# Log: screening crystals of space group R3m by maximum zone-centre phonon frequency without LO shift

Question for this entry: which of the 9 crystals of space group R3m reaches a maximum zone-centre phonon frequency without LO shift of 364.1 cm⁻¹ (within 20.0 cm⁻¹)? Each candidate gets its own rVV10 calculation in the unnamed code. I collected the mean nearest-neighbour distance of the candidates from earlier calculations:

```
candidate  mean nearest-neighbour distance (Å)
MoO2                                     2.055
SnPbTeC                                  2.419
Sc2GeS4                                  2.523
In2GeTe4                                 2.957
SiPbTeC                                  2.163
SnPbTeSe                                 3.130
InTe                                     2.869
TiS2                                     2.462
GePbTeC                                  2.250
```

Earlier results for crystals of space group R3m show that those with a larger mean nearest-neighbour distance mostly have a lower maximum zone-centre phonon frequency without LO shift. I use this to choose the next candidate.

Starting with In2GeTe4, I get a maximum zone-centre phonon frequency without LO shift of 174.5 cm⁻¹. The result is below the target, so I picked Sc2GeS4, with a smaller mean nearest-neighbour distance of 2.523 Å. Result: 348.6 cm⁻¹. Sc2GeS4 comes out at 348.6 cm⁻¹, which meets the target of 364.1 cm⁻¹.